The question in this section is which of 12 crystals that contain germanium has a band gap of 1.1 eV, to within 0.2 eV. The band gap was calculated one candidate at a time with HSE06+D3(BJ) in VASP. Prior to the calculations reported here, each structure was relaxed with PBEsol. The mean atomic mass of each candidate is already known and is listed in the table below.

```
candidate              mean atomic mass (u)
Li2La2Si2Ge (Cmc2_1)                  60.07
CaGeCS (Pmm2)                         39.19
CdGeO3 (R-3c)                         46.61
GeSeS (Cc)                            61.22
GePbC2 (P-4m2)                        75.96
Cs2GeI6 (Fm-3m)                      122.21
Si2GeSnO8 (Pmmm)                      31.29
SiGeO4 (P2_1/c)                       27.45
GeSeS (Pc)                            61.22
GeO2 (P3_221)                         34.88
NaAlGe (half-Heusler)                 40.87
CaGaGeH (P3m1)                        45.86
```

The choice of candidates was guided by earlier results for crystals that contain germanium, in which a higher mean atomic mass is mostly accompanied by a smaller band gap. The first candidate is CdGeO3, and its band gap comes out as 2.8 eV. Since the result is too high, I moved to GePbC2, whose mean atomic mass is higher at 75.96 u, and this gives 1.3 eV. This lies close enough to the target of 1.1 eV, so the search ended with this crystal after two runs.